Identification of a crystal with a specified minimum direct gap among crystals that contain zinc

The aim is to identify which of 14 crystals that contain zinc has a minimum direct gap of 3.1 eV, within 0.1 eV. The minimum direct gap is calculated for one candidate at a time with HSE06@PBE in GPAW. The geometries were taken from an earlier relaxation with PBEsol. The mean atomic mass is known for all candidates, as shown in the table.

| candidate | structure | mean atomic mass (u) |
|---|---|---|
| ZnIn2Te4 | I-4 | 115.1 |
| ZnHgS2 | P-4m2 | 82.5 |
| LiZnInS2 | I-4m2 | 50.3 |
| LuZnAgP2 | P3m1 | 82.0 |
| Zn2Cd2TeSe3 | P3m1 | 90.0 |
| Mg4ZnCdO6 | P2/m | 30.9 |
| MgZnCd2Se4 | P3m1 | 78.8 |
| ZnGeP2 | I-42d | 50.0 |
| Zn4Si2GeSnN8 | P1 | 38.8 |
| Mg3ZnS4 | Pm-3m | 33.3 |
| CaZnO2 | Pmmn | 34.4 |
| ZnTe | wurtzite | 96.5 |
| ZnSnO3 | R32 | 46.4 |
| Mg3Zn3SeS5 | P3m1 | 42.4 |

The choice of candidates is guided by earlier results for crystals that contain zinc, in which a higher mean atomic mass mostly goes with a smaller minimum direct gap.

Starting with ZnHgS2, a value of 1.6 eV was obtained. As the last result is too low, ZnSnO3, with a lower mean atomic mass (46.4 u), was calculated next and gave 3.1 eV. This crystal reproduces 3.1 eV within the tolerance and is therefore the one that was looked for.